**Target change in volume per atom of NaBiS2 (P4/mmm): search over pressure**

At which pressure does the change in volume per atom of NaBiS2 (P4/mmm) reach -4.4 %, within 0.2 %? This is determined by calculations with PBEsol in VASP. No settings other than 1, 2, 3 and 4 GPa were considered in the calculations.

At 4 GPa, the first run yields -5.5 %. A value that was too low was obtained in the first run, which used one of the two extreme settings. The remaining candidates all lay on one side, and 3 GPa was taken next. The result was -4.3 %. The deviation from the target is within the tolerance. The search was therefore closed. From an interpolation between the runs, exactly -4.4 % is expected at about 3.08 GPa.